We wanted to find the thickness of a film with (110) faces at which the mean nearest-neighbour distance of ZnSe (zinc blende) came to 2.4202 Å, within 0.0020 Å, and answered this with CHGNet 0.3.0+D3(BJ) calculations in the chgnet package. Runs could be carried out only at 4, 8, 11.9 and 15.9 Å, so the search was restricted to these settings.

Starting at 11.9 Å, we found 2.4280 Å. Too high, but one run alone did not reveal which way to move. A run at 8 Å followed and gave 2.4195 Å. With the result inside the tolerance around the target of 2.4202 Å, the search finished after two runs.